This section determines the share of S replaced by Te at which GaCuS2 (I-42d) attains a formation energy of -0.518 eV/atom, within 0.020 eV/atom, using PET-MAD-S 1.6 calculations carried out in UPET. Calculations are available at 0, 25, 50, 75 and 100 % and at no other settings.

The first run, at 0 %, gives -0.739 eV/atom. Too low a value from the first run, made at the end of the available range, leaves only one direction open. The next run therefore uses 25 % and gives -0.606 eV/atom.

According to a straight line through the two most recent results, the target lies at about 42 %. Since the nearest setting available is 50 %, the next run is made there and gives -0.512 eV/atom. That is close enough to the target of -0.518 eV/atom, so no further run is needed.